We look for the thickness of a film with (100) faces at which IrRu3 (Imm2) has a mean nearest-neighbour distance of 2.525 Å (to within 0.005 Å), using r2SCAN in VASP 6.6.1. Runs can be performed at 4.1, 5.4, 6.8 and 8.1 Å, but not at any intermediate setting.

Starting at 8.1 Å, we obtain 2.571 Å. The first run used an end setting of the range and gave a value that is too high, so only settings on one side remain. We therefore continue with 5.4 Å, which gives 2.522 Å. This lies within the tolerance, which completes the search.